# Searching crystals of space group P4/m that contain iodine for a target lattice parameter c

The task is to find, among 8 crystals of space group P4/m that contain iodine, a crystal with a lattice parameter c of 6.3353 Å, to within 0.0300 Å. Each candidate is calculated separately with PBE in Quantum ESPRESSO.

The mean atomic mass needs no new calculation. Its values for all candidates are:

```
candidate  mean atomic mass (u)
Na2SnPbI6                 113.3
Ag2SnPbI6                 130.3
Cs2SnPbI6                 135.3
LiCu2SbI6                 101.7
LiAg2SbI6                 110.6
LiAu2SbI6                 128.4
Na2LiSbI6                  93.6
Tl2SnPbI6                 149.6
```

The search is guided by earlier results for crystals of space group P4/m that contain iodine: where the mean atomic mass is higher, the lattice parameter c is mostly larger too.

We start with Ag2SnPbI6 and obtain a lattice parameter c of 6.0080 Å. This is too low, so the next candidate has a higher mean atomic mass: Tl2SnPbI6, with 149.6 u. It gives 6.3237 Å. The search ends with this crystal, which meets the target after two runs.